Target: a c-axis phonon-limited resistivity at 300 K of 3.2 μΩ cm, within 0.4 μΩ cm. Candidates: 10 crystals that contain copper. Each is calculated in turn with PBEsol in the unnamed plane-wave code.

The following table gives the Drude plasma energy of the candidates. These values come from earlier calculations.

| candidate | structure | Drude plasma energy (eV) |
|---|---|---|
| Al4Cu | I4/mmm | 9.28 |
| NiCu2Pt | P4/mmm | 6.03 |
| NiCuRu2 | P3m1 | 5.56 |
| InCuSn | R-3m | 7.42 |
| CuAg2Sn | I-4m2 | 6.64 |
| CuIr2 | I4/mcm | 3.99 |
| Al2CuPt | P3m1 | 6.44 |
| SrCuAgGe2 | I-4m2 | 5.69 |
| AlCu5 | P-62m | 7.91 |
| InCuAg2 | I-4m2 | 8.73 |

Earlier results cover crystals that contain copper. Within this group, the c-axis phonon-limited resistivity at 300 K is mostly lower when the Drude plasma energy is higher. This trend guides the next choice. SrCuAgGe2 is calculated first. It gives 7.9 μΩ cm. Since the value is too high, Al2CuPt follows. Its Drude plasma energy of 6.44 eV is higher. The calculation gives 7.1 μΩ cm. The value lies above the target. So the next candidate should have a higher Drude plasma energy. InCuSn is chosen, at 7.42 eV. Its result is 7.8 μΩ cm. InCuSn did not bring the result closer. The Drude plasma energy is only a rough guide. Since the value is too high, AlCu5 follows. Its Drude plasma energy of 7.91 eV is higher. The calculation gives 3.0 μΩ cm. AlCu5 meets the target with 3.0 μΩ cm. The search took four runs.